**Picking a crystal by minimum direct gap among crystals that contain tin**

Among 12 crystals that contain tin, I looked for one with a minimum direct gap of 1.460 eV, give or take 0.060 eV. Each candidate was calculated separately with LDA in GPAW. Structural relaxation was done separately, with rev-vdW-DF2, before any of these values were calculated. The mean atomic mass is already known for every candidate:

| candidate | structure | mean atomic mass (u) |
|---|---|---|
| SnPS3 | R-3 | 49.17 |
| PtSn3Se8 | C2/m | 98.58 |
| Sn2SbS2I3 | Cmc2_1 | 100.50 |
| ZnSn3O4 | P4mm | 60.69 |
| SnS | Pnma | 75.38 |
| GeSnF4 | P4/nmm | 44.56 |
| Sn3PbO4 | Cm | 78.42 |
| ZnSnO2 | Aem2 | 54.02 |
| ZrSn2Se4S2 | P3m1 | 78.74 |
| Ge3SnSe2S2 | Imm2 | 69.83 |
| SnO | Pmn2_1 | 67.35 |
| SiSn2S4 | P2_1/c | 56.25 |

Among crystals that contain tin, the earlier data show mean atomic mass and minimum direct gap mostly moving in opposite directions: a higher mean atomic mass usually means a smaller minimum direct gap. The choice of candidates follows that.

SnO comes first, at 1.989 eV.

That's above the target. Next is Sn3PbO4, whose mean atomic mass is higher at 78.42 u, and it gives 1.457 eV.

This crystal fits 1.460 eV, which means the search is over after two runs.